Aim of this experiment: find the biaxial strain in the (110) plane that brings the volume per atom of CdSe (zinc blende) to 29.3 Å³ (tolerance 0.1 Å³). Method: PET-OMat-S, as implemented in UPET. Each run must use one of the settings -3, -2, -1 and 0 %. Other settings are not available.

Run 1 is made at 0 %. Result: 29.9 Å³.

Known from physics: stretching a crystal usually gives it more volume. With the current value too high, the search moves to -2 % and obtains 29.3 Å³.

The result is within the tolerance, which completes the search. In total we made two runs.